We want to find, among 13 crystals that contain palladium, one whose density of states near the Fermi level is 0.68 states/eV per atom to within 0.03 states/eV per atom. Each candidate is calculated in turn with PBEsol in Quantum ESPRESSO 7.5.

We begin from the volume per atom of each candidate, known from earlier calculations and shown in the table below.

\begin{tabular}{lr}
\hline
candidate & volume per atom (Å³) \\
\hline
Al3Pd5 (Cmmm) & 14.151 \\
PdGe (CsCl type) & 15.172 \\
MnFeNi4Pd2 (P4/mmm) & 11.942 \\
YPd3 (Cu3Au type) & 16.726 \\
Ti2Pd (I4/mmm) & 15.553 \\
Cd3PdN (Pm-3m) & 17.487 \\
GaPd (P2\_13) & 14.505 \\
ZnHg2Pd (Pmm2) & 17.407 \\
CoNi2Pd3Si3 (I-4m2) & 14.045 \\
Mn2PdPt (Pmmm) & 14.422 \\
ZnCo3Au3Pd (P4mm) & 13.871 \\
Ni2Pd (CdI2 type) & 12.020 \\
CoPd (WC type) & 12.831 \\
\hline
\end{tabular}

The choice is guided by a trend seen in earlier results for crystals that contain palladium: a larger volume per atom mostly comes with a lower density of states near the Fermi level.

1. The search opens with Al3Pd5, whose density of states near the Fermi level is 0.35 states/eV per atom.
2. Being below the target, this points to a smaller volume per atom, so we try CoPd at 12.831 Å³. It yields 1.00 states/eV per atom.
3. Joining the two most recent results by a straight line, the target should lie at a volume per atom of roughly 13.481 Å³. We therefore try ZnCo3Au3Pd (13.871 Å³) and obtain 1.02 states/eV per atom.
4. The result for ZnCo3Au3Pd moved away from the target, against the rule of thumb, so the volume per atom is evidently not all that matters. Being above the target, this points to a larger volume per atom, so we try CoNi2Pd3Si3 at 14.045 Å³. It yields 0.66 states/eV per atom.

It matches the target of 0.68 states/eV per atom, and the search stops with this crystal.